Among crystals that contain beryllium, one crystal with the wanted volume per atom

This search covers 15 crystals that contain beryllium. The target is a volume per atom of 16.6 Å³, within 0.6 Å³, calculated with PBE in the unnamed code for one candidate at a time. The mean atomic mass is already known for each candidate and is listed below.

\begin{tabular}{lrr}
\hline
candidate & structure & mean atomic mass (u) \\
\hline
Be7Te & P-6 & 23.8 \\
BeBi3 & Cu3Au type & 159.0 \\
Be2Sb & P6/mmm & 46.6 \\
Be4S & P-43m & 13.6 \\
Be3Cl2 & C2 & 19.6 \\
Be2S & P6/mmm & 16.7 \\
ZnBe2Te2O & I4/mmm & 59.1 \\
Be2Tl & Immm & 74.1 \\
Be2H3 & P-3m1 & 4.2 \\
Be2SbCl & P6/mmm & 43.8 \\
ZnBe4Te & I4/mmm & 38.2 \\
Be5Ir & P-62m & 39.5 \\
Be3Te2O & P4mm & 49.7 \\
NaBe3 & Fm-3m & 12.5 \\
BeAl & P4/mmm & 18.0 \\
\hline
\end{tabular}

Earlier results for crystals that contain beryllium show that those with a higher mean atomic mass mostly have a larger volume per atom. This guides the choice of candidates.

First, Be2SbCl is calculated, giving 23.1 Å³.

The result exceeds the target, so the search turns to a lower mean atomic mass. With Be2H3, whose mean atomic mass is 4.2 u, the value is 6.0 Å³.

From a straight line through the last two points, a mean atomic mass of about 28.7 u is expected to meet the target. Be7Te comes closest at 23.8 u and gives 12.8 Å³.

Drawing a straight line through the two latest results gives a mean atomic mass of about 34.8 u. ZnBe4Te, with 38.2 u, is closest among those left and yields 16.4 Å³.

This matches the target of 16.6 Å³ within the tolerance, so the search is complete.